The question here is at which strain along [100] under uniaxial stress the volume per atom of Ge9Pb (Imm2) reaches 24.98 Å³, within 0.03 Å³. We answer it with PBE calculations in GPAW. We can run the calculation at -4.5, -3, -1.5 and 0 %, and at no other setting.

The search begins at 0 %, with a result of 25.61 Å³.

The result so far is too high, and stretching a crystal usually gives it more volume. On that basis the search continues with -1.5 %, which returns 25.42 Å³.

Following a straight line through the last two runs leads to roughly -5.0 %. The closest available setting, -4.5 %, yields 24.98 Å³.

This is within the tolerance, so the search ends here.

The runs discussed above are listed in the table that follows, in the order they were performed.

```
strain (%)	volume per atom (Å³)
0	25.61
-1.5	25.42
-4.5	24.98
```